Which of 12 aluminium-doped crystals has a substitution energy of 2.1 eV, to within 0.1 eV? Calculations with SevenNet-l3i5 in SevenNet, one candidate at a time, answer this. The change in volume per atom of each candidate is already known from earlier calculations and is listed below.

| candidate | crystal structure | defect | change in volume (%) |
|---|---|---|---|
| ZrHfGe2O8 | I-4 | Al-doped, cell of 24 atoms | -0.057 |
| ZnPd6Pb | P4/mmm | Al-doped, cell of 32 atoms | -1.943 |
| Si7Ge | R3 | Al-doped, −1.5% biaxial strain in the (0001) plane, cell of 32 atoms | 0.182 |
| CePd2Si2 | I4/mmm | Al-doped, −1.6% biaxial strain in the (001) plane, cell of 25 atoms | 0.635 |
| MgB2 | P6/mmm | Al-doped, cell of 24 atoms | 5.258 |
| Mg3Zn5O8 | P3m1 | Al-doped, cell of 48 atoms | -0.486 |
| FeNi | P4/mmm | Al-doped, cell of 32 atoms | 0.512 |
| SiGe3O8 | R-3 | Al-doped, cell of 24 atoms | 0.425 |
| MnPt3 | Cu3Au type | Al-doped, cell of 32 atoms | 0.227 |
| YGa2 | P6/mmm | Al-doped, cell of 24 atoms | 0.137 |
| PtSi | Pnma | Al-doped, cell of 32 atoms | 0.152 |
| GaCd2AgTe4 | I-42m | Al-doped, cell of 32 atoms | -0.158 |

Previous results for aluminium-doped crystals point to a trend: a larger change in volume per atom mostly comes with a higher substitution energy. The search follows this trend.

We start with Al-doped CePd2Si2, which gives 0.4 eV.

The result is too low. Choosing a larger change in volume per atom, we take Al-doped MgB2, whose change in volume per atom is 5.258 %, and get 2.1 eV.

The result meets the target of 2.1 eV, so this is the crystal we wanted.